Question: which of these 15 crystals that contain phosphorus reaches a band gap of 0.865 eV, within 0.060 eV? We answer it with HSE06 in VASP, one candidate per run. We did not relax the structures with the same method. The relaxation was done before, with PBEsol.

Each candidate has a known mean atomic mass. You find it in the following table.

```json
[
  {"candidate": "AlIn2Sb2P (Imm2)", "mean atomic mass (u)": 88.5},
  {"candidate": "Al2Ga3As2P3 (Imm2)", "mean atomic mass (u)": 50.6},
  {"candidate": "Al2AsP (I-42d)", "mean atomic mass (u)": 40.0},
  {"candidate": "Al3AsP2 (P3m1)", "mean atomic mass (u)": 36.3},
  {"candidate": "AlGa3As3P (Pm)", "mean atomic mass (u)": 61.5},
  {"candidate": "Al3GaBi2SbP (Cm)", "mean atomic mass (u)": 90.2},
  {"candidate": "Ga3In3AsP5 (Cm)", "mean atomic mass (u)": 65.3},
  {"candidate": "LiFePO4 (Pnma)", "mean atomic mass (u)": 22.5},
  {"candidate": "GaBPN (P3m1)", "mean atomic mass (u)": 31.4},
  {"candidate": "Ga4SbP3 (P-43m)", "mean atomic mass (u)": 61.7},
  {"candidate": "Ba3SrMg2P3Cl3 (Cm)", "mean atomic mass (u)": 62.3},
  {"candidate": "AlIn2Sb2P (P3m1)", "mean atomic mass (u)": 88.5},
  {"candidate": "Al3InP4 (P-4m2)", "mean atomic mass (u)": 40.0},
  {"candidate": "Al2BAsP2 (I-4m2)", "mean atomic mass (u)": 33.6},
  {"candidate": "Al4Sb2AsP (Pm)", "mean atomic mass (u)": 57.2}
]
```

Among crystals that contain phosphorus, the band gap is mostly smaller where the mean atomic mass is higher. This is known from earlier results. We choose candidates with it in mind.

1. The search begins with Ga4SbP3, which gives 1.103 eV.
2. The value is above the target. So the next crystal should have a higher mean atomic mass. Ga3In3AsP5 has 65.3 u, and it gives 1.316 eV.
3. With Ga3In3AsP5, we are further from the target than before. The rule of thumb is not exact, and the mean atomic mass is not the whole story. We continue. To bring the value down, AlIn2Sb2P (Imm2) is chosen for its higher mean atomic mass of 88.5 u. It yields 0.875 eV.

For AlIn2Sb2P (Imm2) we get 0.875 eV. This is close enough to 0.865 eV, so we stop here.